Runs with MACE-MPA-0 in MACE determine at which pressure the volume per atom of TiCu3O4 (P2/m) comes to 11.685 Å³, within 0.020 Å³. No settings other than 0, 1.5, 3 and 4.5 GPa are available for runs.

The search starts at 0 GPa, with a result of 12.024 Å³. So far the result is too high, and because pressure lowers the volume per atom, the search moves to 3 GPa: 11.688 Å³. This is within the tolerance. The search is complete after two runs.